Among 12 crystals of space group P3m1 that contain antimony, a crystal with a density of 10.636 g/cm³, within 0.300 g/cm³, was sought by calculating the density of one candidate after another with WC in SIESTA 5.4.2. For all candidates, the mean atomic mass is known beforehand, as shown below.

| candidate | mean atomic mass (u) |
|---|---|
| In2SbP | 96 |
| B2SbAs | 55 |
| Ga2SbAs | 84 |
| In2SbAs | 107 |
| InNi2AuSb | 110 |
| GaIn2SbN2 | 75 |
| GaIn2SbAs2 | 95 |
| Al2GaSbP2 | 51 |
| GaInSb2 | 107 |
| Al2SbAs | 63 |
| AlGa2SbAs2 | 73 |
| AuPdSnSb | 136 |

For crystals of space group P3m1 that contain antimony, earlier calculations indicate that the density is mostly higher where the mean atomic mass is higher. The search made use of this.

1. For In2SbAs, the first crystal calculated, the density is 5.548 g/cm³.
2. As the value is below the target, AuPdSnSb is chosen next for its higher mean atomic mass of 136 u, and it gives 10.347 g/cm³.

AuPdSnSb meets the target with 10.347 g/cm³, after two runs.